Matching a target elastic constant C12 within crystals that contain silver

Goal: among 9 crystals that contain silver, one with an elastic constant C12 of 62.33 GPa, within 2.00 GPa. Candidates run one by one with PET-OMat-S in UPET.

The table gives the mean nearest-neighbour distance of each candidate, taken from earlier calculations.

| candidate | structure | mean nearest-neighbour distance (Å) |
|---|---|---|
| NbAgP2 | R-3m | 2.633 |
| AgI | zinc blende | 2.870 |
| MnNiAgGe | F-43m | 2.662 |
| Ag3Pd3Sn2 | R-3m | 2.769 |
| CuAg2Rh | P4/mmm | 2.743 |
| Co2AgSn | Heusler | 2.660 |
| Ni3Ag3Sn2 | R3m | 2.652 |
| Al2Ni2Ag | R-3m | 2.509 |
| Ag6Au7 | R-3m | 2.804 |

The choice is guided by earlier results for crystals that contain silver: where the mean nearest-neighbour distance is larger, the elastic constant C12 is mostly lower.

Start with Co2AgSn. Its elastic constant C12 is 128.77 GPa. To bring the result down, AgI was tried, having a larger mean nearest-neighbour distance of 2.870 Å. It gives 24.58 GPa. Linear estimate from the last two results: mean nearest-neighbour distance about 2.794 Å. Closest remaining is Ag6Au7, at 2.804 Å, giving 98.22 GPa. The search stops here. Judging by the results so far and the rule that guided the search, the wanted crystal has a mean nearest-neighbour distance between 2.804 Å and 2.870 Å. None of the candidates not yet tried is in that range. The closest so far is Ag6Au7, with 98.22 GPa.